## A target effective electron mass among crystals that contain oxygen

Which of 16 crystals that contain oxygen has an effective electron mass of 0.158 mₑ, within 0.030 mₑ? We calculate the effective electron mass for one candidate at a time with vdW-DF-C09 in SIESTA 5.4.2. The geometries come from an earlier relaxation with r2SCAN. The table below shows the band gap of each candidate, as found in earlier calculations.

| candidate | structure | band gap (eV) |
|---|---|---|
| LiMoBiO6 | Imma | 1.345 |
| HfSn3O8 | Pmmm | 1.413 |
| Y2O3 | P-3m1 | 4.084 |
| Ti2SiSnO8 | Pmmm | 1.210 |
| ZrHf3O8 | P-4m2 | 4.296 |
| BaZrAl2O6 | R32 | 3.006 |
| MgZnCdO3 | Cmc2_1 | 0.967 |
| HfPbO3 | Amm2 | 2.600 |
| Lu2O3 | P-3m1 | 3.799 |
| Si2GeSnO8 | P1 | 3.210 |
| BaSrHfTiO6 | Pmmm | 2.334 |
| PbZrO3 | Amm2 | 2.608 |
| BaCaSn2O6 | P4/mmm | 0.920 |
| BaCaHf2O6 | Amm2 | 3.616 |
| MgZn3Si2Ge2O12 | P1 | 3.072 |
| SiGe2SnO8 | Imm2 | 1.655 |

Earlier results for crystals that contain oxygen link the two properties: a larger band gap usually means a larger effective electron mass. We use this to choose. First comes Lu2O3, with a result of 0.407 mₑ. Since the value is too high, the next candidate has a smaller band gap. That is BaZrAl2O6, with 3.006 eV. Its result is 1.437 mₑ. BaZrAl2O6 breaks the rule, since its result moved away from the target. The band gap alone does not decide. We continue. Since the value is too high, the next candidate has a smaller band gap. That is BaCaSn2O6, with 0.920 eV. Its result is 0.169 mₑ. That matches the target of 0.158 mₑ. The search ends here.